This search goes through 8 crystals of space group Pm that contain selenium to find one with an effective hole mass of 0.11 mₑ, within 0.01 mₑ. Candidates are calculated one by one with LDA, using VASP 6.6.1.

Earlier calculations give the minimum direct gap of each candidate, as listed below.

| candidate | minimum direct gap (eV) |
|---|---|
| Mg3Cd4HgSe8 | 0.721 |
| In4SeS3 | 1.263 |
| Ga4Se3S | 0.945 |
| ScSb3Te5Se | 0.412 |
| W4Se5S3 | 1.173 |
| MgZn3Se3S | 1.548 |
| Zn3BeCd4Se8 | 0.842 |
| Cd8Se7S | 0.511 |

Among crystals of space group Pm that contain selenium, a larger minimum direct gap mostly goes with a larger effective hole mass, as earlier results show. We use this to choose among the candidates. First, W4Se5S3 is calculated. The result is an effective hole mass of 0.78 mₑ. The result is above the target. The next choice is a crystal with a smaller minimum direct gap: Cd8Se7S, at 0.511 eV. It gives 0.17 mₑ. Linear estimate: a minimum direct gap of about 0.446 eV. Nearest candidate left: ScSb3Te5Se, with 0.412 eV. Result: 0.11 mₑ. This crystal meets the target of 0.11 mₑ within the tolerance. The search ends here, after three runs.